Our target is a work function of 4.60 eV, with a tolerance of 0.04 eV. The candidates are 9 sheets that contain vanadium. We compute their work functions one by one with PBE+D3(BJ) in GPAW. We already know the mean nearest-neighbour distance for every candidate from earlier calculations. They are collected in the following table.

| candidate | form | mean nearest-neighbour distance (Å) |
|---|---|---|
| VPt3Se8 | single layer | 2.52 |
| VPt2Se6 | single layer | 2.52 |
| VInSe4 | single layer | 2.54 |
| VSnSe4 | single layer | 2.55 |
| VSn2S6 | single layer | 2.47 |
| HfTaVSe6 | single layer | 2.57 |
| VSe2 | 3 layers | 2.47 |
| VTe2 | 5 layers | 2.67 |
| VSnS4 | single layer | 2.42 |

Earlier results for sheets that contain vanadium show a trend. Those with a larger mean nearest-neighbour distance mostly have a smaller work function. We use this to guide the choice. Step 1: calculate VPt3Se8. The result is 5.26 eV. We are above the target. We therefore move to a larger mean nearest-neighbour distance. The candidate VTe2 has 2.67 Å and gives 4.60 eV. This is within the tolerance. So this crystal is the one we were looking for.